At which strain along [110] under uniaxial stress does the density of Hf2Ta5C7 (I4/mmm) come to 13.78 g/cm³, within 0.02 g/cm³? We answer this with PBE calculations in VASP 6.6.1. Calculations are only available at the following settings: 0, +1, +2 and +3 %.

To begin with, we calculate at 0 % and get 13.82 g/cm³. So far the result is too high. We know that stretching a crystal usually lowers its density, and that points the search toward +2 %. The run with +2 % gave 13.62 g/cm³. With the target between the values at 0 % and +2 %, a run at +1 %, which sits between them, is the obvious next step. It gives 13.72 g/cm³. Between 0 % and +1 % the result crosses the target of 13.78 g/cm³, but there is no setting between them to try, and neither result is within the tolerance. The best we have is 0 %, at 13.82 g/cm³. A linear estimate puts the crossing near +0.4 %.

Below is the full list of runs described so far, in the order in which they were made.

| strain (%) | density (g/cm³) |
|---|---|
| 0 | 13.82 |
| 2 | 13.62 |
| 1 | 13.72 |